### Looking through crystals that contain aluminium for a given density

Which of these 10 crystals that contain aluminium has a density of 3.314 g/cm³, within 0.200 g/cm³? We find out by running r2SCAN in VASP 6.6.1 on one candidate at a time. The table gives the mean atomic mass of each candidate, which we know from the start:

```
candidate           mean atomic mass (u)
Al2Ga2InAs5 (Cm)                    68.3
Sc3AlN4 (I4/mmm)                    27.2
Al5In3P8 (P3m1)                     45.4
Al2Ga2SbAs2P (C2)                   62.0
Y2Sc2AlN5 (C2/m)                    36.5
HfAl2SnO6 (P4/mmm)                  44.7
AlCuAgPt (Pmmm)                     98.4
AlInAs2 (R3m)                       72.9
Al3Ga2AsP4 (Imm2)                   41.9
AlAgHg2S4 (I-42m)                   83.0
```

Earlier results for crystals that contain aluminium show that those with a higher mean atomic mass mostly have a higher density. We use that to pick which candidate to try. First up is Al2Ga2SbAs2P. It comes out at 4.358 g/cm³. Since we're above the target, we try Al5In3P8, with its lower mean atomic mass of 45.4 u. It gives 3.377 g/cm³. This crystal fits 3.314 g/cm³, and the search ends here after two runs.